Which of the crystals that contain hafnium has the wanted minimum direct gap

Which of 13 crystals that contain hafnium has a minimum direct gap of 2.23 eV, within 0.10 eV? The minimum direct gap is calculated with PBEsol in GPAW, one candidate at a time. The following table shows the volume per atom of each candidate. These values come from earlier calculations.

```
candidate      structure  volume per atom (Å³)
ZrHf2TiSe8           I-4                22.873
ZrHfPb2O6          Fm-3m                14.080
HfTiO4            P4/nbm                10.328
BaSrHfSnO6         F-43m                13.927
Rb2CaHfSe4          C2/m                28.354
Mg2HfTiO6          Fm-3m                12.159
SrHfO3              Cmcm                13.594
Hf2TiGeO8           P2/m                11.252
ZrHfSn2O8           P422                11.111
HfPtGe      half-Heusler                19.008
ZrHf2GeO8           Amm2                10.777
Hf2NiPtGe2           R3m                17.664
Zr2HfSiO8           Immm                11.384
```

In earlier results for crystals that contain hafnium, those with a larger volume per atom mostly had a smaller minimum direct gap. This rule shapes which candidate comes next. The first candidate is Rb2CaHfSe4. Its minimum direct gap comes out at 0.98 eV. That is too low, so the next candidate should have a smaller volume per atom. The choice is ZrHf2TiSe8, whose volume per atom is 22.873 Å³. It gives 0.21 eV. The guide misleads here. The result for ZrHf2TiSe8 moved away from the target, showing that the volume per atom is not everything. We keep going. Under target, so smaller volume per atom next. Candidate BaSrHfSnO6, volume per atom 13.927 Å³. Result: 4.05 eV. By a linear estimate, the target sits at a volume per atom of about 18.167 Å³. The best match left is Hf2NiPtGe2, whose volume per atom is 17.664 Å³. The calculation gives 1.26 eV. The result falls short. We turn to a crystal with a smaller volume per atom: ZrHfPb2O6, at 14.080 Å³. Its result is 2.33 eV. The result falls within the tolerance. This is the crystal the search set out to find.